## Finding a target effective electron mass among crystals of four elements

Among 12 crystals of four elements, one with an effective electron mass of 0.97 mₑ, within 0.04 mₑ, is sought. Calculations use HSE06 in VASP, for one candidate at a time. For each candidate, the minimum direct gap is known from earlier work. The table collects these results.

```
candidate           minimum direct gap (eV)
Sr2LiAuO4 (P4/mmm)                      3.0
Mg2GaAuS4 (I-42m)                       2.6
Ba4BiPS (I4mm)                          1.1
Ba2BiPO6 (Fm-3m)                        4.5
Sc2AgAsSe2 (I-4m2)                      2.4
ZnAlSbSe (R3m)                          1.0
MgVSbO6 (Cm)                            3.6
SrMg2AsP (P3m1)                         2.6
CdAg2SnTe4 (I-42m)                      0.6
CuCSN (P6_3mc)                          3.6
KMg2GaS4 (I-42m)                        3.8
Mg2AlAgSe4 (I-42m)                      2.9
```

The choice follows a trend seen in earlier results for crystals of four elements. Those with a larger minimum direct gap mostly have a larger effective electron mass. We start with Mg2GaAuS4. The calculated effective electron mass is 0.22 mₑ. Since the result is too low, MgVSbO6 comes next. Its minimum direct gap of 3.6 eV is larger. The calculation gives 3.36 mₑ. A linear estimate from the last two results points to a minimum direct gap near 2.8 eV. The closest remaining candidate is Mg2AlAgSe4 (2.9 eV). Its result is 0.19 mₑ. The last two results define a straight line. It meets the target at a minimum direct gap of about 3.1 eV. Sr2LiAuO4, at 3.0 eV, is nearest among those left. It yields 0.94 mₑ. This is the crystal that was looked for. The search took four runs.